We want to find the strain along [0001] under uniaxial stress at which HfB2 (P6/mmm) has a c-axis Drude plasma energy of 4.569 eV, give or take 0.005 eV. To get there we run r2SCAN calculations in the unnamed code. The settings we can run are -2.4, -1.6, -0.8 and 0 %, and those are the only ones available to us.

Starting at -2.4 %, we get 4.535 eV. Starting at the edge of the available settings gave a value below what we want. Nothing lies past that edge, so the search can only continue inward, with -1.6 %. That run gives 4.572 eV. This is close enough to 4.569 eV, and we can stop after two runs.